We want to find the biaxial strain in the (001) plane at which C (diamond) has a mean nearest-neighbour distance of 1.544 Å, give or take 0.001 Å. The runs use WC in SIESTA 5.4.2. The set of settings that can be run is fixed to -1.6, -0.8, 0, +0.8 and +1.6 %.

Our first setting is +0.8 %, which gives 1.559 Å. Running -0.8 % next gives 1.544 Å. This setting was chosen because the value was too high and stretching a crystal usually moves its atoms apart. The result falls within the tolerance, which completes the search.